# Dependence of the band gap of NaMgF3 (Pnma) on biaxial strain in the (001) plane

The question is at which biaxial strain in the (001) plane the band gap of NaMgF3 (Pnma) reaches 9.950 eV, within 0.010 eV. Calculations with PBEsol0 in VASP answer it. All structures were first relaxed with r2SCAN and then used for these calculations. Calculations are available only at 0, +0.75, +1.5 and +2.25 %, so the answer must be chosen from these settings.

Starting at 0 % gives 10.019 eV. A value above the target at the extreme first setting leaves only the settings on one side. Of these, +0.75 % comes next and yields 9.953 eV. This meets the target of 9.950 eV within the tolerance, and no further runs are needed.